Among 10 single layers, a crystal with an ionisation energy of 6.05 eV ± 0.04 eV is sought. Candidates are calculated one by one with r2SCAN in GPAW. The crystal structures were relaxed beforehand with r2SCAN+rVV10.

Earlier calculations give the following values of the band gap for the candidates.

| candidate | band gap (eV) |
|---|---|
| MoTe2 | 1.160 |
| Ge4TeSe3 | 1.333 |
| Ag2WSe4 | 1.307 |
| HfSnO3 | 3.940 |
| SiC | 2.900 |
| SnPS3 | 1.899 |
| PtTeSe | 0.655 |
| WS2 | 1.967 |
| BN | 5.242 |
| CdI2 | 2.916 |

Among single layers, a larger band gap mostly goes with a higher ionisation energy, according to earlier results. The choice of the next candidate follows this trend.

The search begins with WS2, for which the calculated ionisation energy is 5.94 eV.

Too low. Moving to a larger band gap, SiC (2.900 eV) is calculated next and gives 5.17 eV.

The rule fails for SiC, whose result is further from the target. The band gap is not all that counts. Since the result falls short of the target, the search turns to BN, whose band gap is larger, at 5.242 eV. Its result is 6.05 eV.

With a deviation from 6.05 eV inside the tolerance, this crystal is the one sought.